Which of 9 crystals that contain selenium has a density of states near the Fermi level of 0.527 states/eV per atom, within 0.020 states/eV per atom? The density of states near the Fermi level is calculated for one candidate at a time, with PBEsol in VASP.

Earlier calculations give the volume per atom for each candidate, as shown below.

| candidate | structure | volume per atom (Å³) |
|---|---|---|
| LiInSe | P4/mmm | 24.476 |
| Cr2SeO | R-3m | 13.450 |
| Cu2PSe | R-3m | 14.814 |
| V6Zn2SeC | P4/mmm | 14.767 |
| TaNb3Se6 | Pm | 19.467 |
| NaNiSe2 | C2/c | 20.658 |
| Mn3Se2 | P4mm | 15.072 |
| HgCdSe2 | P4/mmm | 22.660 |
| Li2MoGeSe6 | R-3 | 19.619 |

The choice is guided by earlier results for crystals that contain selenium, which show that those with a larger volume per atom mostly have a lower density of states near the Fermi level. We begin with HgCdSe2, which gives 0.341 states/eV per atom. Too low. We move to a smaller volume per atom and take Li2MoGeSe6, whose volume per atom is 19.619 Å³. The result is 0.518 states/eV per atom. This crystal is therefore the one that was sought, and the search ends here.